For Co2PtIr (I-4m2) I look for the biaxial strain in the (100) plane that brings the in-plane stress to 0.855 GPa, give or take 0.100 GPa, using SevenNet-0 in SevenNet 0.13.0. Runs are possible at -1, -0.5, +0.5 and +1 % only, so I have to work with those points.

At +0.5 % the first run gives 0.548 GPa.

More stretching needs more tensile stress. With the current value too low, that points me to +1 %, and the run there gives 1.068 GPa.

No setting reaches 0.855 GPa within the tolerance. The neighbouring settings +0.5 % and +1 % give results on either side of it, but neither is close enough. The closest is +1 %, at 1.068 GPa. A straight line between the two results reaches 0.855 GPa at about +0.80 %.